The aim is to find, among 10 crystals that contain oxygen, a crystal whose effective electron mass is 0.693 mₑ to within 0.030 mₑ. Candidates are calculated one after another using vdW-DF-cx in SIESTA 5.4.2. The crystal structures had been relaxed beforehand with PBEsol. Values of the band gap, known from earlier calculations, are listed for all candidates below.

```
candidate           band gap (eV)
BaHf2PbO6 (Pmm2)              3.5
ScInO3 (R32)                  2.9
Ca2ZrSnO6 (P4/mmm)            3.5
HfO2 (P2_1/c)                 3.9
Sr2HfPbO6 (P4/mmm)            0.7
KLaZr2O6 (Amm2)               3.2
Si2SnO6 (C2)                  3.4
AlGa2InO6 (R3)                2.6
Ba2SrTi3O9 (Pm)               2.0
BAsO4 (I-4)                   4.3
```

Previous calculations on crystals that contain oxygen show that a larger effective electron mass is mostly found together with a larger band gap. The next candidate is chosen with this in mind. For the first candidate, BAsO4, the effective electron mass comes out as 0.873 mₑ. The last value being too high, HfO2 follows, with a smaller band gap of 3.9 eV. It returns 1.253 mₑ. The result for HfO2 moved away from the target, contrary to the rule of thumb, so band gap is not all that matters. The search continues. Since the value exceeds the target, the next candidate has a smaller band gap. This is AlGa2InO6 (2.6 eV), which yields 0.241 mₑ. A linear estimate places the target at a band gap of about 3.2 eV. The closest remaining choice, KLaZr2O6 with 3.2 eV, returns 0.695 mₑ. This is the crystal that was sought, and the search ends here.